## A crystal with a chosen formation energy among crystals of space group Pm-3n

Finding which of the 8 crystals of space group Pm-3n has a formation energy of −0.38 eV/atom, within 0.04 eV/atom, meant calculating the candidates one after the other, which I did with PBE in the unnamed plane-wave code. For each candidate, the volume per atom is known from earlier calculations. Here they are:

| candidate | volume per atom (Å³) |
|---|---|
| ZnPt3O4 | 12.2 |
| MgO | 14.9 |
| ZnNi3O4 | 9.6 |
| Ni3HgO4 | 10.6 |
| ZnPd3O4 | 11.9 |
| MgNi3O4 | 9.5 |
| Nb3Bi | 19.4 |
| Nb3Sb | 18.6 |

Earlier results for crystals of space group Pm-3n show that those with a larger volume per atom mostly have a higher formation energy, and I used this to guide the choice.

I started with ZnPd3O4, whose formation energy came out at −0.53 eV/atom. To bring the value up, the next candidate needed a larger volume per atom, so I took ZnPt3O4 (12.2 Å³), which gave −0.41 eV/atom. That makes this crystal the one being looked for, and the search stops here.